Which of 11 crystals of three elements has a transverse speed of sound of 2.933 km/s, within 0.060 km/s? To find out, we run PET-MAD-S 1.6 calculations in UPET 0.3.1, one candidate per run. Earlier calculations have the volume per atom for all the candidates, listed below.

| candidate | volume per atom (Å³) |
|---|---|
| CaPdBr6 (R-3) | 28.8 |
| KTlI2 (P-3m1) | 44.3 |
| Zn5TeS4 (R3m) | 21.2 |
| ScIn5N6 (P31m) | 15.4 |
| ZrTa3C2 (C2/m) | 14.4 |
| GePbC2 (P3m1) | 15.1 |
| GaIn2Se3 (Immm) | 23.9 |
| IrWGe2 (Heusler) | 14.5 |
| AlInP2 (R3m) | 23.0 |
| LiBiF6 (R-3) | 13.2 |
| Ga3Sb2As (Imm2) | 26.7 |

We can lean on earlier results here. For crystals of three elements, a larger volume per atom mostly comes with a lower transverse speed of sound.

1. The first candidate is KTlI2, and it gives 1.105 km/s.
2. This undershoots. The search turns to Zn5TeS4, whose volume per atom is smaller at 21.2 Å³. The result is 2.648 km/s.
3. Taking a straight line through the last two results, the target lands at a volume per atom near 16.9 Å³, so we try ScIn5N6, at 15.4 Å³, and get 2.893 km/s.

So this is the crystal we were looking for.